At what pressure does the density of Al10WMo (P312) come to 5.38 g/cm³, within a tolerance of 0.03 g/cm³? This is settled by calculations at the PBE level in CP2K 2026.2. Calculations are, however, available only at 0, 4, 8, 12 and 16 GPa, so the answer must be drawn from these settings alone.

Starting at 0 GPa, one obtains 4.94 g/cm³.
Because pressure raises the density, a value that is too low indicates which side of the range to explore. The next run, at 8 GPa, yields 5.23 g/cm³.
A straight line through the last two runs reaches the target at about 12.1 GPa. The nearest available setting is 12 GPa, which gives 5.36 g/cm³.
The target of 5.38 g/cm³ is thereby met to within the tolerance, and the search stops here.